We now ask which of 10 crystals of space group P3m1 that contain carbon has a lattice parameter c of 11.02 Å, within 0.02 Å. The lattice parameter c is calculated with r2SCAN-L in VASP, one candidate at a time. Each candidate comes with a known mean atomic mass, listed here.

\begin{tabular}{lr}
\hline
candidate & mean atomic mass (u) \\
\hline
WMoSi2C4 & 48.0 \\
NbWSi2C4 & 47.6 \\
HfMoSi2C4 & 47.3 \\
HfTa2SiC4 & 77.1 \\
ZrTa2SiC4 & 66.2 \\
HfTi2SiC4 & 43.8 \\
VWSi2C4 & 42.4 \\
TaWSi2C4 & 58.6 \\
HfV2SiC4 & 44.6 \\
Zr2HfSiC4 & 54.6 \\
\hline
\end{tabular}

Earlier results for crystals of space group P3m1 that contain carbon show that those with a higher mean atomic mass mostly have a larger lattice parameter c. We use this to guide the choice of candidates.

1. We begin with Zr2HfSiC4, which gives 11.06 Å.
2. We are above the target, and a crystal with a lower mean atomic mass comes next: WMoSi2C4, at 48.0 u. Its result is 11.09 Å.
3. The calculation for WMoSi2C4 moved away from the target. This shows that the mean atomic mass is not the only thing that counts, and we continue. Since the value is too high, the next candidate should have a lower mean atomic mass. We take HfV2SiC4, with 44.6 u, which gives 10.14 Å.
4. From a linear estimate based on the last two runs, the target should lie at a mean atomic mass near 47.7 u. The closest candidate left is NbWSi2C4, with 47.6 u. Its result is 11.10 Å.
5. The last two results give a linear estimate. The target should lie at a mean atomic mass of about 47.4 u. Among those left, HfMoSi2C4 is closest at 47.3 u. It yields 11.02 Å.

Since this falls within the tolerance, this crystal is the answer, found after five runs.